The question addressed here is what share of Te replaced by S gives BaTe3 (P-42_1m) a volume per atom of 25.51 Å³, within 0.30 Å³. It is answered by a sequence of PBEsol calculations in VASP. Calculations are available only at the following settings: 0, 33.3, 66.7, 83.3 and 100 %.

At 83.3 %, the initial calculation yields 24.68 Å³.

The result lies below the target. To establish the direction of the trend, a second run is performed at 100 %, with the result 23.62 Å³.

The straight line defined by the last two runs meets the target at approximately 70 %. The next run is therefore made at 66.7 %, the nearest available setting, giving 25.50 Å³.

This value meets the target of 25.51 Å³ within the tolerance, which concludes the search.